One candidate at a time, the Young's modulus of 15 crystals of space group P-4m2 is calculated with SevenNet-0 in SevenNet until one lies within 5.00 GPa of 146.71 GPa. Each candidate's volume per atom, known from earlier calculations, appears in the following table.

| candidate | volume per atom (Å³) |
|---|---|
| MgCdSe2 | 28.404 |
| Al2RuMo5 | 15.273 |
| MgCdTe2 | 35.380 |
| NbV5Ni2 | 13.518 |
| Zr2HfMoO8 | 11.234 |
| Si7Sn | 21.744 |
| In6AsP5 | 26.870 |
| ScZnGaC2 | 13.619 |
| Hg2SeS | 28.928 |
| Hf3WO8 | 11.099 |
| NbPt2Mo5 | 16.187 |
| TaCo3Ru3Mo | 13.440 |
| FeNi3Pd3Pt | 13.435 |
| ZrHf3Se8 | 23.565 |
| HfTaO4 | 11.057 |

Guiding the choice is a trend seen in earlier results for crystals of space group P-4m2, where a larger volume per atom mostly goes with a lower Young's modulus. The search opens with In6AsP5, which gives 71.94 GPa. The value lies below the target, so the search turns to a smaller volume per atom and takes Al2RuMo5, at 15.273 Å³. This gives 205.93 GPa. According to a straight line through the last two points, a volume per atom of about 20.399 Å³ should meet the target. The closest remaining choice, Si7Sn at 21.744 Å³, gives 98.21 GPa. A straight line through the last two results puts the target at a volume per atom of about 18.830 Å³. Of those left, NbPt2Mo5 comes nearest (16.187 Å³), and it gives 144.59 GPa. With this result, the crystal sought has been found.